# Matching a chosen transverse speed of sound within a set of crystals that contain hafnium

We calculate the transverse speed of sound of 10 crystals that contain hafnium with CHGNet 0.3.0 in the chgnet package, one candidate at a time, until one comes within 0.060 km/s of 1.682 km/s.

Each candidate's volume per atom is known from previous calculations and is listed below.

| candidate | structure | volume per atom (Å³) |
|---|---|---|
| HfN | rock salt | 11.638 |
| HfGeO4 | R-3m | 10.201 |
| HfTi2NbO8 | C2/m | 11.633 |
| HfPbO3 | cubic perovskite | 14.335 |
| HfV3O8 | C2/m | 10.866 |
| HfWO5 | Pmma | 13.039 |
| BaHfSO2 | P4/mmm | 18.380 |
| BaCaHf2O6 | Pmm2 | 14.495 |
| HfCd2 | cubic Laves | 21.118 |
| HfCo | CsCl type | 15.787 |

In earlier results for crystals that contain hafnium, the transverse speed of sound was mostly lower where the volume per atom was larger. We use that to pick the next candidate. Our first calculation is for HfV3O8, with a result of 3.347 km/s. Too high, so we pick a candidate with a larger volume per atom. BaHfSO2 has 18.380 Å³ and gives 2.604 km/s. That is too high, so we move to a crystal with a larger volume per atom: HfCd2, at 21.118 Å³. It gives 1.663 km/s. The result lies within the tolerance, which makes this crystal the answer.